For MnNiPdPt (Pmmm), the pressure giving a density of 12.775 g/cm³ within 0.070 g/cm³ is searched for, using PET-OMat-S as implemented in UPET 0.3.1. The settings considered here are restricted to 0, 4, 8 and 16 GPa.

A first calculation at 0 GPa gives 12.418 g/cm³. It is known that pressure raises the density. With the current value too low, the calculation was therefore repeated at 4 GPa, which yielded 12.728 g/cm³. The result is therefore sufficiently close to the target of 12.775 g/cm³, and no further runs were needed.